The question is at which strain along [100] under uniaxial stress the mean nearest-neighbour distance of TiTaSi4 (F222) reaches 2.536 Å, within 0.001 Å. I answered it with PBEsol calculations in VASP. The setup allows runs at 0, +1.5, +3 and +4.5 % and at no other settings.

At 0 %, the first run gives 2.533 Å.

The value so far is too low. Since stretching a crystal usually moves its atoms apart, the next run was +1.5 %, which gave 2.536 Å.

That is close enough to 2.536 Å, so no further runs are needed.